A search over crystals that contain sulfur for a chosen value of volume per atom

Which of 10 crystals that contain sulfur has a volume per atom of 31.3 Å³, to within 0.5 Å³? We calculate the volume per atom with MACE-MPA-0 in MACE 0.3.16, one candidate at a time.

Before any calculation, we already know the mean atomic mass of each candidate, as listed below.

```json
[
  {"candidate": "NaAlCuS3", "structure": "Imm2", "mean atomic mass (u)": 34.9},
  {"candidate": "Mg3Zn2Be3S8", "structure": "C2/m", "mean atomic mass (u)": 30.4},
  {"candidate": "Mg2TiGeS6", "structure": "R3", "mean atomic mass (u)": 36.1},
  {"candidate": "Ca2SeS", "structure": "P-6m2", "mean atomic mass (u)": 47.8},
  {"candidate": "Mg4Se3S", "structure": "Pm", "mean atomic mass (u)": 45.8},
  {"candidate": "Na3SbSeS3", "structure": "R3m", "mean atomic mass (u)": 45.7},
  {"candidate": "CsLiNb2S6", "structure": "R32", "mean atomic mass (u)": 51.8},
  {"candidate": "Hg4TeSe2S", "structure": "P3m1", "mean atomic mass (u)": 140.0},
  {"candidate": "Li2ScBiS4", "structure": "C2/m", "mean atomic mass (u)": 49.5},
  {"candidate": "Zn6TeSe3S2", "structure": "Pm", "mean atomic mass (u)": 68.4}
]
```

We let earlier results for crystals that contain sulfur guide the choice. In those, a higher mean atomic mass mostly came with a larger volume per atom.

The search opens with CsLiNb2S6. Its volume per atom is 22.4 Å³.

This is too low, so we turn to a crystal with a higher mean atomic mass: Hg4TeSe2S, whose mean atomic mass is 140.0 u. It gives 31.5 Å³.

The search is finished, since this crystal comes close enough to 31.3 Å³. It took two runs.